At which biaxial strain in the (11-20) plane does the density of SiGe6Sn5 (P3m1) reach 5.030 g/cm³, within 0.010 g/cm³? We answer this with PET-OMat-S calculations in UPET 0.3.1. Runs can be performed at 0, +1, +2 and +3 %, but not at any intermediate setting.

Our first run is at 0 % and gives 5.099 g/cm³. The result so far is too high. Since stretching a crystal usually lowers its density, we move to +2 %, which gives 4.961 g/cm³. The last two runs suggest, on a straight line, a setting of about +1.0 %. We use +1 % and get 5.030 g/cm³. This matches the target of 5.030 g/cm³ within the tolerance, so the search ends.

For reference, all of these runs are collected below in the order they were carried out.

| strain (%) | density (g/cm³) |
|---|---|
| 0 | 5.099 |
| 2 | 4.961 |
| 1 | 5.030 |